The question addressed here is what strain along [100] under uniaxial stress gives Y3Al2GaIn2N8 (Cm) a density of 6.340 g/cm³, to within 0.010 g/cm³. Each step is a calculation with PET-OMAD-S, carried out in UPET. The available settings are limited to -2.4, -1.2, 0, +1.2 and +2.4 %.

A first calculation at 0 % returns 6.398 g/cm³. The current value is too high, and stretching a crystal usually lowers its density. The search therefore continued with +2.4 %, which produced 6.264 g/cm³.

A straight line through the last two runs reaches the target at about +1.0 %. The nearest available setting is +1.2 %, which gives 6.339 g/cm³. This is within the tolerance of the target, so the search ends here.